The objective was a maximum zone-centre phonon frequency without LO shift of 334 cm⁻¹, within 10 cm⁻¹, from one of 9 crystals of three elements. Candidates were calculated one after another in GPAW with LDA. The table below records the bulk modulus of each candidate, as obtained in earlier calculations.

| candidate | structure | bulk modulus (GPa) |
|---|---|---|
| InBP2 | P-4m2 | 106.82 |
| TaMoC2 | P-3m1 | 348.41 |
| CaTlCl3 | cubic perovskite | 35.12 |
| LiAlTe2 | R-3m | 43.20 |
| Na2Zn3Te4 | P-43m | 37.89 |
| Si2Ge3Sn | Imm2 | 75.20 |
| Nb2AsP | Imm2 | 198.64 |
| NaLi2As | Heusler | 39.73 |
| Ti2MnCr | Heusler | 200.96 |

The choice was guided by earlier results for crystals of three elements, among which a higher bulk modulus mostly went with a higher maximum zone-centre phonon frequency without LO shift.

A first calculation for Si2Ge3Sn returned 409 cm⁻¹. To bring the value down, a lower bulk modulus was needed. CaTlCl3, at 35.12 GPa, was calculated and returned 335 cm⁻¹. The requirement was met, and no further crystals were examined.